## Matching a wanted maximum zone-centre phonon frequency without LO shift within crystals that contain molybdenum

This search runs through 12 crystals that contain molybdenum one by one. It stops at a maximum zone-centre phonon frequency without LO shift of 868.05 cm⁻¹, within 20.00 cm⁻¹. All calculations use PET-OMAD-S in UPET 0.3.1. The mean atomic mass of all candidates is already at hand:

```
candidate,structure,mean atomic mass (u)
ZrMoSi2,Pmmm,61
TaNbMoP3,P-6,77
NbMo3N4,Cmmm,55
Hf4Ta5MoSi6,P3,118
TaW2Mo2,Fmm2,148
Ta2HgMo,Heusler,165
NbMoSi,P-62m,72
Ta2NbMoP4,Pmm2,84
Zr5MoN6,P-6m2,53
TaMo3C4,Cmmm,65
Mo6SbSe8,R-3,89
Na2ZrMoO6,R3,33
```

Earlier results for crystals that contain molybdenum show a trend. Those with a higher mean atomic mass mostly have a lower maximum zone-centre phonon frequency without LO shift. This guides the choice. The search starts with Ta2HgMo. The result is 178.36 cm⁻¹. Too low. Na2ZrMoO6, with a lower mean atomic mass of 33 u, comes next. It yields 876.45 cm⁻¹. The result matches 868.05 cm⁻¹. This crystal is the answer.